**Selection from films with (0001) faces by ionisation energy**

The search covers 11 films with (0001) faces, with a target ionisation energy of 4.8 eV and a tolerance of 0.2 eV. The ionisation energy of one candidate at a time is calculated with HSE06@PBE in GPAW. Prior to these calculations, the structures were relaxed with PBEsol. Earlier calculations give the following values of band gap for the candidates.

```
candidate        crystal structure                    film  band gap (eV)
In2O3(0001)                   R-3c                  14.5 Å          2.682
Y2O3(0001)                       –  10 Å, Y at the surface          3.805
Si(0001)                  P6_3/mmc        12.6 Å, H-capped          1.327
Rb3Sb(0001)               P6_3/mmc                  11.1 Å          0.753
Lu2O3(0001)                  P-3m1                   5.7 Å          5.310
MgSnO3(0001)                   R-3                  14.1 Å          4.590
Sr3AlN3(0001)               P6_3/m                  13.3 Å          1.548
Si15P2N18(0001)                  –   7 Å, P at the surface          2.809
YGa3O6(0001)                     –   9 Å, Y at the surface          2.790
GaInO3(0001)                   R-3                  14.1 Å          3.302
Ga2O3(0001)                   R-3c                  13.4 Å          4.530
```

Among films with (0001) faces, those with a larger band gap have mostly had a higher ionisation energy in earlier results, and the search uses this as a guide. For GaInO3(0001), the first candidate, the ionisation energy comes out as 7.5 eV. With the result too high, the search turns to a smaller band gap. Si(0001), with 1.327 eV, gives 4.9 eV. This lies inside the tolerance, which identifies this crystal as the one sought.